This report covers a search for the biaxial strain in the (001) plane that gives Mo2BC (I-4m2) a strain normal to the plane of 1.5 % within 0.3 %, based on PBEsol calculations in Quantum ESPRESSO. Only -2, -1, +1 and +2 % are available as settings for the runs.

The initial calculation is made at −2 % and returns 4.5 %. The result so far is too high, and a crystal that is stretched in a plane usually gets thinner across it. On that basis the search continues with −1 %, which returns 1.3 %. This agrees with the target within tolerance, which ends the search. Exactly 1.5 % would correspond to about −1.06 %, by interpolation between runs.